**Screening tantalum-doped crystals for a target change in volume per atom**

We have 8 tantalum-doped crystals and want one whose change in volume per atom is -0.685 %, give or take 0.070 %. The change in volume per atom is calculated with the unnamed code at the LDA level, one crystal at a time. Before we begin, it helps to look at the distance to the site's neighbours of each candidate, known from earlier calculations.

| candidate | crystal structure | defect | mean distance to neighbours (Å) |
|---|---|---|---|
| Ti | P6/mmm | Ta-doped, cell of 36 atoms | 2.8150 |
| ZrHf2Ti2N5 | R3m | Ta-doped, cell of 40 atoms | 2.1928 |
| MnMoO4 | P2/c | Ta-doped, cell of 24 atoms | 1.9749 |
| HfAl3 | I4/mmm | Ta-doped, cell of 40 atoms | 2.8222 |
| ZrTiO4 | I-4m2 | Ta-doped, −1% biaxial strain in the (001) plane, cell of 30 atoms | 1.9729 |
| Zr2NbMoN4 | Pmm2 | Ta-doped, cell of 32 atoms | 2.2074 |
| TiO2 | P4_2/mnm | Ta-doped, cell of 24 atoms | 1.9656 |
| ZrHfC | Pmn2_1 | Ta-doped, cell of 24 atoms | 2.1705 |

Earlier results for tantalum-doped crystals show that those with a larger distance to the site's neighbours mostly have a smaller change in volume per atom. We use this to guide our choice.

The first candidate is Ta-doped Zr2NbMoN4. Its change in volume per atom comes out as -0.023 %. Too high. Following the rule of thumb, we move to a larger distance to the site's neighbours and try Ta-doped Ti (2.8150 Å), which gives 0.316 %. With Ta-doped Ti, we have moved away from the target despite the rule of thumb. The distance to the site's neighbours alone does not decide the result, and we carry on searching. We are above the target, so we go to Ta-doped HfAl3, whose distance to the site's neighbours is larger at 2.8222 Å. This gives -0.700 %. This lies within the tolerance, so we have found our crystal after three runs.